Searching among films that contain selenium for a chosen ionisation energy

The task is to find, among 11 films that contain selenium, one whose ionisation energy equals 5.719 eV to within 0.040 eV. Candidates are calculated one after another with PBEsol, using VASP 6.6.1.

The following table gives the band gap for every candidate, taken from earlier calculations.

| candidate | crystal structure | film | band gap (eV) |
|---|---|---|---|
| GeSnSb2Te3Se2(010) | Cm | 11.8 Å | 0.6 |
| RbGdSe2(11-20) | R-3m | 4.2 Å | 1.8 |
| ZnSnTeSe(11-20) | R3m | 10.2 Å | 1.0 |
| MgSe(001) | rock salt | 8.2 Å | 1.8 |
| Ba2Mn2Se2OF2(100) | I4/mmm | 4.2 Å | 0.5 |
| Pb3TeSeS(110) | I4mm | 9.3 Å | 0.7 |
| Pb3SeS2(110) | I4/mmm | 11.9 Å | 1.0 |
| Pt3SeS2(101) | – | 9 Å, Se at the surface | 0.2 |
| SnPbTeSe(11-20) | R3m | 6.6 Å | 0.3 |
| Zn4CdSe4S(100) | Imm2 | 6.0 Å | 1.9 |
| BaTiSe3(11-20) | P3m1 | 4.5 Å | 1.6 |

Earlier results for films that contain selenium show that those with a larger band gap mostly also have a higher ionisation energy, and this guides the choice among the candidates.

The first candidate is Pb3TeSeS(110), whose ionisation energy comes out as 4.427 eV. The result falls short of the target, and the search turns to a larger band gap. The choice is Zn4CdSe4S(100), at 1.9 eV, which yields 5.725 eV. This is the crystal the search was meant to find, and it took two runs to reach it.